Which of 10 crystals that contain indium has a mean nearest-neighbour distance of 2.44 Å, within 0.04 Å? The mean nearest-neighbour distance is calculated with r2SCAN in VASP 6.6.1, one candidate at a time. The table below gives the known mean atomic mass of every candidate.

| candidate | structure | mean atomic mass (u) |
|---|---|---|
| Al5In3Sb8 | P3m1 | 90.84 |
| AlGaIn4Sb6 | Cm | 107.21 |
| Al2GaInSbAsP2 | Cm | 62.14 |
| In4Cu5Sn | Cm | 89.57 |
| In2AuSb | F-43m | 137.09 |
| InBSb2 | P3m1 | 92.29 |
| La2InRuO6 | I4/m | 58.97 |
| GaIn3S6 | P1 | 60.65 |
| Ca4InBi | P4mm | 80.69 |
| La2ScInO6 | R3 | 53.36 |

Within crystals that contain indium, earlier data show that crystals with a higher mean atomic mass mostly also have a larger mean nearest-neighbour distance. This is used to direct the search. The calculation for La2ScInO6, the first candidate, gives a mean nearest-neighbour distance of 2.16 Å. The value lies below the target. The next candidate has a higher mean atomic mass: Ca4InBi, at 80.69 u, which gives 3.25 Å. From a straight line through the last two points, a mean atomic mass of about 60.38 u is expected to meet the target. GaIn3S6 comes closest at 60.65 u and gives 2.35 Å. The last two results, joined by a straight line, point to a mean atomic mass near 62.65 u. The closest remaining candidate, Al2GaInSbAsP2 (62.14 u), gives 2.47 Å. This crystal fulfils the requirement. No further candidates are examined.